Sought: the strain along [100] under uniaxial stress that gives FeCoB2 (P2_1/m) a density of 7.16 g/cm³ ± 0.01 g/cm³. Method: PET-OMat-S. Program: UPET. Calculations are available only at 0, +1, +2 and +3 %.

Run 1: 0 %, result 7.22 g/cm³. It is known that stretching a crystal usually lowers its density. As the value so far is too high, the search continued with +1 %. The result was 7.19 g/cm³.

The straight line through the previous two results meets the target at roughly +2.0 %, so the next run is at +2 %, the closest setting available. It gives 7.16 g/cm³. The deviation from the target 7.16 g/cm³ is within the tolerance, so the search stops here.

Runs are tabulated below in the sequence in which they were performed.

| strain (%) | density (g/cm³) |
|---|---|
| 0 | 7.22 |
| 1 | 7.19 |
| 2 | 7.16 |